**A search among point defects in crystals that contain cadmium for a crystal with a given change in volume per atom**

Which of 11 point defects in crystals that contain cadmium has a change in volume per atom of 1.186 %, within 0.100 %? We calculate the change in volume per atom one candidate at a time with PBE+D3 in CP2K.

The table below gives the distance to the site's neighbours of each candidate, taken from earlier calculations.

| candidate | crystal structure | defect | mean distance to neighbours (Å) |
|---|---|---|---|
| Cd2PCl | R3m | Se-doped, +2.4% biaxial strain in the (0001) plane, cell of 28 atoms | 2.696 |
| CdSn5O6 | Pmm2 | Sb-doped, cell of 24 atoms | 2.145 |
| HgCdTe2 | R3m | In-doped, cell of 28 atoms | 2.873 |
| CdTe | zinc blende | Sb-doped, cell of 32 atoms | 2.764 |
| CdHgTeSe | R3m | In-doped, cell of 28 atoms | 2.768 |
| Cd3Hg2Te5 | I-4m2 | 10% As | 2.603 |
| Cd2HgTe2Se | P3m1 | 25% As | 2.631 |
| CdHgI4 | P-4m2 | 6.25% Te | 2.784 |
| BaCd2As2 | P-3m1 | 25% Al | 2.688 |
| Cd2SeS | R-3m | Cl-doped, cell of 28 atoms | 2.909 |
| Cd5HgTe3S3 | P3m1 | P-doped, cell of 36 atoms | 2.499 |

The choice of candidates was guided by earlier results for point defects in crystals that contain cadmium, in which a larger distance to the site's neighbours mostly came with a larger change in volume per atom.

Starting with In-doped CdHgTeSe, the calculated change in volume per atom is 0.975 %. This is too low, so a crystal with a larger distance to the site's neighbours comes next: CdHgI4 with 6.25% Te, whose distance to the site's neighbours is 2.784 Å. It gives -1.105 %. Against the rule of thumb, the step to CdHgI4 with 6.25% Te moved the result away from the target. The distance to the site's neighbours is therefore not all that matters, and we carry on. With the result too low, the search moves to Cl-doped Cd2SeS, whose distance to the site's neighbours of 2.909 Å is larger, and obtains 1.123 %. This crystal therefore meets the target of 1.186 %, which completes the search after three runs.